Here it is shown how the pressure can be found at which the lattice parameter a of YTaO4 (P-4m2) equals 3.546 Å to within 0.003 Å. Each run is a calculation with SevenNet-0 in SevenNet 0.13.0. Runs are restricted to a fixed set of settings, namely 0, 2.5, 5, 7.5 and 10 GPa.

First, the calculation is run at 0 GPa, giving 3.595 Å.

A value that is too high has been obtained. As pressure usually shortens the lattice parameters, the next run is made at 2.5 GPa. This run yields 3.582 Å.

If a straight line is drawn through the last two results, the target is reached at about 9.4 GPa. The run is made at the nearest available setting, 10 GPa, and gives 3.545 Å.

This is within the tolerance, so the search is complete.